For AlGa6InN8 (Cm), the strain along [100] under uniaxial stress that gives a band gap of 1.41 eV within 0.02 eV is determined with PBEsol+D3(BJ), using SIESTA 5.4.2. The crystal structures had been relaxed beforehand with PBEsol. Runs are possible only at the following settings: -3, -1.5, 0, +1.5 and +3 %.

The first run, at 0 %, gives 1.58 eV.

The value exceeds the target. Since the direction is not known from a single run, a second run is made at -1.5 %, giving 1.68 eV.

By linear estimate, the target should be reached at about +2.6 %. The next run is therefore made at +3 %, which gives 1.34 eV.

From a straight line through the two most recent results, the target is expected near +2.1 %. At +1.5 %, the closest available setting, 1.46 eV is obtained.

1.41 eV is bracketed by the results for +1.5 % and +3 %, two neighbouring settings, but neither result is within the tolerance, so no setting is found. The nearest result, 1.46 eV, was obtained for +1.5 %. Interpolation along a straight line between the two gives about +2.1 %.